The minimum direct gap of AlB3N4 (Pmm2) was to be brought to 2.569 eV, within 0.010 eV, by choosing the pressure. Each run used PBE+D3(BJ) in Quantum ESPRESSO 7.5. Runs were possible only at 0, 1, 2, 3 and 4 GPa.

Run 1 was made at 3 GPa and gave 2.633 eV. Too high, but one point did not fix the direction. A second run at 4 GPa gave 2.567 eV. That met the target of 2.569 eV within the tolerance, which closed the search.